The question considered here is the pressure at which YTaPb2O6 (P4/mmm) attains a lattice parameter c of 8.25 Å, with a tolerance of 0.01 Å. Calculations with PBE, carried out in VASP 6.6.1, are used to answer it. Calculations are available only at 0, 4, 8 and 12 GPa.

Initially, a run is made at 0 GPa. It returns 8.43 Å. Pressure usually shortens the lattice parameters, as is known. As the value so far is too high, the search continues with 8 GPa, which produces 8.29 Å. A linear estimate from the last two runs places the target at about 10.3 GPa. The run is made at 12 GPa, the nearest available setting, and gives 8.23 Å. The target of 8.25 Å lies between the results for 8 GPa and 12 GPa, which are neighbouring settings, but neither result is within the tolerance. The closer of the two is 12 GPa, with 8.23 Å. Linear interpolation between the two results reaches the target at about 10.7 GPa.